# Choosing a crystal with a set density from a group of crystals that contain manganese

This search looked for a crystal among 12 crystals that contain manganese with a density of 3.223 g/cm³, within 0.200 g/cm³. The density was computed one candidate at a time, with rSCAN in VASP.

Before the search began, the mean atomic mass of each candidate was known. It is given below.

```
candidate,mean atomic mass (u)
Mn3NiN (Pm-3m),47.5
MnCdSe2 (R3m),81.3
MnInCo2 (Heusler),71.9
MnNi2Sb (Heusler),73.5
Li2MnAlO4 (Pmn2_1),20.0
MnPd2Sb (Heusler),97.4
MnCo2Pb (Heusler),95.0
TaMnAlCo (F-43m),80.5
MnCo2Sn (Heusler),72.9
NbMnAlCo (F-43m),58.4
VMnAlCo (F-43m),47.9
MnNi (CsCl type),56.8
```

The choice was guided by earlier results for crystals that contain manganese, in which a higher mean atomic mass was mostly found together with a higher density.

1. The first calculation was for MnInCo2, and the result was 8.882 g/cm³.
2. This was too high, so a crystal with a lower mean atomic mass was chosen next: Li2MnAlO4, whose mean atomic mass was 20.0 u. It gave 3.211 g/cm³.

This matched the target of 3.223 g/cm³, and the search was stopped.